Calculations with PBE in VASP are used to find the share of Ni replaced by Ag that gives FeNiPt2 (P4/mmm) a net spin moment per atom of 1.12 μB, with a tolerance of 0.01 μB. Runs are available at 0, 33.3, 66.7 and 100 % and at no intermediate or further settings.

The run at 0 % is the first and gives 1.19 μB. The first run used a setting at one end of the available range, and the result was too high. Only settings on one side are therefore left, and 33.3 % was run next. It gave 1.12 μB. This meets the target within the tolerance. The search stops here, with two runs made in total.